Among 10 point defects in crystals that contain aluminium, a crystal is sought whose change in volume per atom lies within 0.100 % of 1.502 %. The change in volume per atom is obtained candidate by candidate from GFN1-xTB calculations in tblite 0.8.0.

The distance to the site's neighbours of each candidate is known from earlier calculations and is listed below.

| candidate | crystal structure | defect | mean distance to neighbours (Å) |
|---|---|---|---|
| AlGaIn2P4 | Cm | 25% Si, −2% biaxial strain in the (001) plane | 2.263 |
| AlGa3As2P2 | Pmm2 | 16.7% Cd | 2.675 |
| Al3Ga2SbAs4 | R3m | Mg-doped, cell of 30 atoms | 2.540 |
| Al2GaAs2P | Cm | 16.7% Te | 2.647 |
| AlGa2In3P6 | P3m1 | Si-doped, cell of 36 atoms | 2.298 |
| AlGa5As6 | P3m1 | In-doped, cell of 48 atoms | 2.645 |
| AlAs | wurtzite | Sn-doped, cell of 36 atoms | 2.531 |
| Al5GaAs6 | Cm | S-doped, cell of 36 atoms | 2.451 |
| GaAlP2 | P-4m2 | Mg-doped, cell of 24 atoms | 2.490 |
| Al2GaInAsP3 | Cm | Zn-doped, cell of 48 atoms | 2.511 |

The choice among the candidates draws on earlier results for point defects in crystals that contain aluminium, in which those with a larger distance to the site's neighbours mostly also have a larger change in volume per atom. The first candidate is AlGaIn2P4 with 25% Si, whose change in volume per atom comes out as -1.053 %. The result lies below the target. Accordingly, Sn-doped AlAs was selected, whose distance to the site's neighbours of 2.531 Å is larger. Its calculation yielded 1.525 %. As this agrees with the target of 1.502 %, the crystal in question is the one sought, found after two runs.